### Selecting one of the crystals that contain gallium by its effective electron mass

Goal: among 9 crystals that contain gallium, find one with an effective electron mass of 0.51 mₑ within 0.02 mₑ. The effective electron mass is computed with PBE+D3(BJ) in VASP 6.6.1 for one candidate after another. The candidates and their band gaps, taken from earlier calculations, are listed below.

| candidate | band gap (eV) |
|---|---|
| AlGaBi2O6 (R3) | 2.95 |
| AlGa2InS6 (R3) | 0.95 |
| Ga6Te2Se3S (Cm) | 0.64 |
| GaB5P2N4 (Cm) | 0.73 |
| Al4Ga2Tl6Se9S3 (Cm) | 0.38 |
| Al5GaTl6Se9S3 (P31m) | 0.48 |
| AlGaO3 (R3m) | 1.93 |
| Ga3P3H2 (R3m) | 1.43 |
| GaIn3Se2S2 (Pm) | 0.54 |

My choice follows a trend from earlier results for crystals that contain gallium: a larger band gap mostly means a larger effective electron mass. The first calculation, for AlGa2InS6, gives an effective electron mass of 0.11 mₑ. Since the result is below the target, I picked a crystal with a larger band gap: AlGaO3, at 1.93 eV. It gives 0.30 mₑ. That is too low, so the next candidate should have a larger band gap. I chose AlGaBi2O6, whose band gap is 2.95 eV. It gives 0.52 mₑ. This is the crystal I was looking for, so the search ends here.